Which of the crystals with the fluorite structure has the wanted Fermi velocity

Among 9 crystals with the fluorite structure, one with a Fermi velocity of 1.93 ×10⁵ m/s is sought, within 0.10 ×10⁵ m/s. The Fermi velocity comes from PW91 runs in FLEUR, one candidate after the other. The structures used here are PBEsol relaxations.

The mean atomic mass of each candidate is already known:

```json
[
  {"candidate": "TiH2", "mean atomic mass (u)": 16.6},
  {"candidate": "NbH2", "mean atomic mass (u)": 31.6},
  {"candidate": "CoSi2", "mean atomic mass (u)": 38.4},
  {"candidate": "LaH2", "mean atomic mass (u)": 47.0},
  {"candidate": "NiSi2", "mean atomic mass (u)": 38.3},
  {"candidate": "RuSi2", "mean atomic mass (u)": 52.4},
  {"candidate": "TiSi2", "mean atomic mass (u)": 34.7},
  {"candidate": "LuH2", "mean atomic mass (u)": 59.0},
  {"candidate": "VH2", "mean atomic mass (u)": 17.7}
]
```

Earlier results for crystals with the fluorite structure show that those with a higher mean atomic mass mostly have a higher Fermi velocity. This guides the choice of candidate.

First: CoSi2. Result: 7.55 ×10⁵ m/s. Above the target. TiH2 has a lower mean atomic mass, 16.6 u, and gives 1.93 ×10⁵ m/s. A match. Search finished after two runs.